## FeN (zinc blende): adjusting biaxial strain in the (001) plane to reach a chosen minimum optical phonon frequency

This search fixes the biaxial strain in the (001) plane for which FeN (zinc blende) reaches a minimum optical phonon frequency of 639.90 cm⁻¹, give or take 1.00 cm⁻¹. Calculations: PBEsol, Quantum ESPRESSO 7.5. The only settings we can calculate are -2.4, -1.2, +1.2 and +2.4 %.

The run at +2.4 % gives 630.47 cm⁻¹. The value from the first run, at an end of the range, is too low. The search therefore continues on the remaining side with -1.2 %, and the result is 649.04 cm⁻¹. Drawing a straight line through the last two points puts the target near +0.6 %. At +1.2 %, the nearest option, we obtain 639.48 cm⁻¹. The value is close enough to 639.90 cm⁻¹, so the search closes after three runs.

Here are the runs from this entry, in the order they ran.

```
strain (%),min. optical phonon at Γ (cm⁻¹)
2.4,630.47
-1.2,649.04
1.2,639.48
```